This record addresses the following question: at which pressure does the lattice parameter c of Te2SO9 (Cmmm) reach 3.7826 Å, within 0.0080 Å? The answer is determined by calculations with PBE in the unnamed code. Results exist for the settings 0, 4, 8 and 16 GPa only. Intermediate settings were not computed.

The first run, at 0 GPa, gives 3.8010 Å. As pressure usually shortens the lattice parameters, and the value obtained so far was too high, the search continued with 8 GPa. The result was 3.7223 Å. As 0 GPa and 8 GPa give values on either side of the target, the next run is at 4 GPa, with a result of 3.7590 Å. For this entry no available setting is accepted. The target, 3.7826 Å, falls between the results at 0 GPa and 4 GPa, two neighbouring settings, and neither is within the tolerance. The closest value, 3.8010 Å, comes from 0 GPa. On a straight line between the two results the target corresponds to about 1.8 GPa.